## Strain along [010] under uniaxial stress as a control on the mean nearest-neighbour distance of MgZn2O3 (Cm)

Using PBE in VASP 6.6.1, we look for the strain along [010] under uniaxial stress that brings the mean nearest-neighbour distance of MgZn2O3 (Cm) to 1.9967 Å, allowing a tolerance of 0.0005 Å. It should be kept in mind that the calculations were restricted to -2, -1, 0, +1 and +2 %.

We begin at 0 %, where the calculation yields 1.9943 Å.

The current value is too low, and the physics offers a clear guide here: stretching a crystal usually moves its atoms apart. Following this, the search turns to +2 %, where the value is 1.9986 Å.

From a linear estimate based on the last two runs, the target should lie near +1.1 %. A run at the nearest available setting, +1 %, gives 1.9965 Å.

This meets the target of 1.9967 Å within the tolerance, which concludes the search after three runs.